# Setting strain along [11-20] under uniaxial stress so that WSe2 (P6_3/mmc) has the wanted minimum direct gap

Question: at which strain along [11-20] under uniaxial stress does the minimum direct gap of WSe2 (P6_3/mmc) reach 1.55 eV, within 0.01 eV? Answered with LDA calculations in SIESTA 5.4.2. Calculations can be done at 0, +1, +2 and +3 % only.

Initial setting 0 % gives 1.60 eV. The first run used a setting at one end of the available range, and its value came out too high. Only settings on one side remain, so the next run uses +2 %. It gives 1.51 eV. On a straight line through the last two runs, the target falls at about +1.1 %. The run at +1 %, closest to that, gives 1.55 eV. That lies close enough to the target of 1.55 eV, and the search stops here after three runs.